Among 11 crystals of space group Cm, which one has a maximum zone-centre phonon frequency without LO shift of 319.7 cm⁻¹? The tolerance is 8.0 cm⁻¹. Candidates are calculated one after another with PET-OMat-S+D3(BJ) in UPET. For each candidate, the mean nearest-neighbour distance is already available from earlier calculations. These values are collected in the following table.

```
candidate    mean nearest-neighbour distance (Å)
NbBr2Cl2                                  2.4538
Ga2Sb2Te3S3                               2.4790
As4P3I3                                   2.5573
ZrSiGeN4                                  1.8462
Ga8Te2Se3S3                               2.4471
In8Te2Se3S3                               2.6449
Hf2Se3S                                   2.6025
BiSb5Te6Se3                               2.9828
GaInTeSe                                  2.5991
Al8Te2Se3S3                               2.4315
HfPt2Se5S                                 2.5092
```

Earlier results for crystals of space group Cm show that those with a larger mean nearest-neighbour distance mostly have a lower maximum zone-centre phonon frequency without LO shift. This trend guides the choice of candidates.

We start with NbBr2Cl2. The calculation gives 361.9 cm⁻¹.

The target is lower than this result. A candidate with a larger mean nearest-neighbour distance is therefore chosen. HfPt2Se5S, at 2.5092 Å, gives 313.9 cm⁻¹.

This is the crystal that was looked for. No further candidates need to be checked.